We look for the thickness of a film with (100) faces at which the mean nearest-neighbour distance of GeO2 (rutile) reaches 1.8673 Å, within 0.0020 Å, using SevenNet-l3i5 in SevenNet 0.13.0. The available settings are 4.5, 6.7, 9 and 11.2 Å, and runs are limited to these.

We start at 9 Å and obtain 1.8723 Å. This lies above the target. A second run at 11.2 Å sets the direction and gives 1.8778 Å.

Turning back to the other side, a run at 6.7 Å returns 1.8674 Å. That is close enough to the target of 1.8673 Å, and the search stops here.